Finding a suitable density among crystals that contain arsenic

One by one, 13 crystals that contain arsenic are calculated with PET-OMAD-S in UPET 0.3.1, with the goal of finding a density of 5.029 g/cm³ within 0.060 g/cm³. The table below lists the mean atomic mass of each candidate, which is already known.

| candidate | structure | mean atomic mass (u) |
|---|---|---|
| AlGaIn4As6 | Cm | 83.79 |
| Mg2AsBr | P-6m2 | 50.86 |
| MgBe2As2 | P-3m1 | 38.43 |
| Al5Ga2Sb2As5 | R3m | 63.75 |
| Al4SbAs3 | Cm | 56.81 |
| CaSiAs2 | I-42d | 54.50 |
| MgZn5As4 | P-42m | 65.09 |
| Zn2Si2AsP3 | C2 | 44.35 |
| AlIn4As5 | R3m | 86.09 |
| GaInAsP | I2_12_12_1 | 72.61 |
| ScAl2InAs4 | P3m1 | 64.18 |
| Ga2InBiAs2 | P3m1 | 102.18 |
| Al5SbAs4 | Imm2 | 55.64 |

Within crystals that contain arsenic, earlier results link a higher mean atomic mass to a higher density in most cases, which offers a guide for the search.

Starting with Al5SbAs4, we obtain a density of 3.846 g/cm³. As the value is too low, the next candidate should have a higher mean atomic mass. For AlGaIn4As6, with 83.79 u, the calculation gives 5.287 g/cm³. Fitting a straight line to the last two results places the target at a mean atomic mass of about 78.75 u. Among those left, GaInAsP with 72.61 u comes closest, and the calculation returns 5.029 g/cm³. That crystal meets the target within the tolerance, so the search concludes here, having taken three runs.